Among 16 crystals that contain nickel, one with a Debye temperature of 200.17 K is sought. The tolerance is 10.00 K. Candidates are calculated one after another with PET-OMat-S in UPET.

The table shows the volume per atom for each candidate. These values were obtained in earlier calculations.

\begin{tabular}{lrr}
\hline
candidate & structure & volume per atom (Å³) \\
\hline
Zn2CdNi & P4/mmm & 15.299 \\
Ni3Pd2PtSiGe2 & Pm & 13.683 \\
NiPtGe & Pmn2\_1 & 14.400 \\
TiNiGe & half-Heusler & 15.124 \\
Ni2SeS & R3m & 14.905 \\
MgTi4NiO8 & F-43m & 11.157 \\
NiCuAgSn & Pmn2\_1 & 15.314 \\
Ti2Al2Ni2CuRu & P4mm & 13.499 \\
SrNiWPbO6 & F-43m & 12.947 \\
Co4NiCu2Ir & P2/m & 11.702 \\
Co3Ni2IrRu2 & Pmmm & 12.108 \\
Fe4CoNi5Ru2 & I4mm & 11.669 \\
NiPd2PtSi2 & P3m1 & 14.604 \\
Fe2NiCu4Pt & Amm2 & 12.400 \\
La3Ni2 & R-3 & 25.534 \\
FeNiGe2 & Pmn2\_1 & 13.422 \\
\hline
\end{tabular}

The choice of candidates is guided by earlier results. For crystals that contain nickel, those with a larger volume per atom mostly have a lower Debye temperature.

Candidate 1 is SrNiWPbO6, with a Debye temperature of 397.05 K. This result is too high. A crystal with a larger volume per atom is therefore next. This is NiCuAgSn, with a volume per atom of 15.314 Å³. It gives 200.20 K. The tolerance is met. The search ends after two runs.